This page tracks a search: what biaxial strain in the (100) plane brings the volume per atom of GaFe2Co3 (P4/mmm) to 11.47 Å³, to within 0.03 Å³? The calculations use PET-OMat-S in UPET 0.3.1. We pick the answer from -3, -1.5, 0, +1.5 and +3 %, because those are the only settings we can run.

Starting at −1.5 %, we obtain 11.56 Å³. So far the result is too high. We know that stretching a crystal usually gives it more volume, so the next run uses −3 % and gives 11.47 Å³. That is within the tolerance, so no further runs are needed.